Finding the right change in volume per atom among point defects in crystals that contain phosphorus

Here the search runs over 14 point defects in crystals that contain phosphorus: the aim is a change in volume per atom of -1.709 %, within 0.100 %, and each candidate is calculated on its own with PET-OMat-S in UPET 0.3.1. Previous calculations supply the distance to the site's neighbours of all the candidates, gathered in the table below.

```
candidate	crystal structure	defect	mean distance to neighbours (Å)
In6PN5	P3m1	Zn-doped, cell of 48 atoms	2.1229
Al3SbAsP	P3m1	Si-doped, +2.4% biaxial strain in the (0001) plane, cell of 24 atoms	2.4476
AlInAsP	R3m	Ge-doped, cell of 28 atoms	2.4413
In4AsP3	Pm	N-doped, cell of 32 atoms	2.2644
Al2GaAsP2	Imm2	Sn-doped, cell of 30 atoms	2.5849
Al2PN	R3m	6.25% S	2.3258
HfCu2P2	P-3m1	Sc-doped, cell of 30 atoms	2.6753
Ga2PN	P3m1	C-doped, cell of 36 atoms	2.0495
WP2	Cmc2_1	4.17% C	1.8799
Zr2Ge2PCl	P4mm	Se-doped, cell of 24 atoms	2.8394
MgGa2P2	P6_3/mmc	25% Y	2.8419
Al3InAs2P2	Pm	Sn-doped, +2.4% biaxial strain in the (001) plane, cell of 32 atoms	2.6712
In3AsP2	P3m1	Zn-doped, cell of 24 atoms	2.4601
GaIn4P5	R3m	Pb-doped, cell of 30 atoms	2.6627
```

For point defects in crystals that contain phosphorus, past results indicate that the distance to the site's neighbours and the change in volume per atom tend to rise together. A larger distance to the site's neighbours therefore points to a larger change in volume per atom, which informs the next choice.

For Sn-doped Al3InAs2P2, the first crystal calculated, the change in volume per atom is 0.925 %. Since the value is above the target, a crystal with a smaller distance to the site's neighbours comes next. Zn-doped In6PN5, whose distance to the site's neighbours is 2.1229 Å, yields -0.968 %. A straight line through the last two points suggests a distance to the site's neighbours near 1.9083 Å. Of those left, WP2 with 4.17% C (1.8799 Å) comes closest, and yields -1.737 %. That settles it: this is the crystal that meets the target of -1.709 %.